Setting the minimum direct gap of Ga4As3P (Pc) by means of the biaxial strain in the (010) plane

The question here is at which biaxial strain in the (010) plane the minimum direct gap of Ga4As3P (Pc) reaches 0.402 eV, within 0.030 eV. I answered it with PBEsol calculations in GPAW 26.7.0. I could run the calculations only at the following settings: 0, +1, +2 and +3 %.

A first run at +3 % resulted in 0.205 eV. Since the first result, taken at the outermost setting, was too low, only one direction was left to explore. The next run used +1 % and returned 0.601 eV. The last two runs, joined by a straight line, point to about +2.0 %. I therefore calculated at +2 % and obtained 0.403 eV. This falls within the tolerance, and the search was complete.